### Finding the pressure at which TiO2 (P4_2/nmc) reaches a given volume per atom

Runs with PBEsol in VASP were made to find the pressure at which TiO2 (P4_2/nmc) had a volume per atom of 9.5 Å³, within 0.1 Å³. Only the settings 0, 4, 8 and 16 GPa were available for the runs.

The search began at 0 GPa, which gave 9.7 Å³.
The run left the value too high. As pressure lowers the volume per atom, the setting was moved to 4 GPa, and the result was 9.4 Å³.
This value was accepted as within the tolerance, which ended the search.